Calculations with PBE, performed with Quantum ESPRESSO 7.5, are used to establish at which share of Be replaced by Mg the lattice parameter a of Be (hcp) comes to 2.2630 Å within 0.0500 Å. The settings open to calculation are restricted to 0, 12.5, 75 and 100 %.

The starting point is 100 %, for which 3.2047 Å is found. A value that is too high was obtained in the first run, which used the end point of the range of settings. The remaining settings all lie on one side of it, and 12.5 % is taken next. It gives 2.4493 Å. Although the value moved towards the target, it did not reach it. The setting is therefore taken further, to 0 %, which gives 2.2599 Å. The deviation from the target of 2.2630 Å is within the tolerance, so the search stops here, after three runs in all.